## Searching crystals that contain oxygen for a chosen density

Our target is a density of 4.082 g/cm³, with a tolerance of 0.200 g/cm³, somewhere among 9 crystals that contain oxygen. We calculate the candidates one by one with PBEsol in VASP. The table below lists the mean atomic mass of each candidate, which is already known.

\begin{tabular}{lrr}
\hline
candidate & structure & mean atomic mass (u) \\
\hline
Ca3As2O8 & R-3m & 30.62 \\
Ba3Ta2NiO9 & P-3m1 & 65.10 \\
YHf2TaO8 & I-4 & 62.90 \\
TiSi3O8 & R-3m & 21.68 \\
TiSnPb2O6 & Pmm2 & 67.70 \\
LaSc5Al2O12 & Cm & 30.48 \\
Nb3WO8 & Immm & 49.21 \\
Cs2IBrO6 & Cm & 56.86 \\
Zr3GeO8 & Cm & 39.52 \\
\hline
\end{tabular}

In earlier results for crystals that contain oxygen, the density has mostly been higher where the mean atomic mass is higher, so the mean atomic mass serves as a guide for picking candidates. The search begins with TiSnPb2O6, whose density is 8.547 g/cm³. Since the value is too high, we pick Zr3GeO8, whose mean atomic mass is lower at 39.52 u. The calculation gives 4.923 g/cm³. A straight line through the last two results puts the target at a mean atomic mass of about 32.98 u. Of the candidates left, Ca3As2O8 comes nearest (30.62 u), and it gives 4.043 g/cm³. This is the crystal the search was looking for.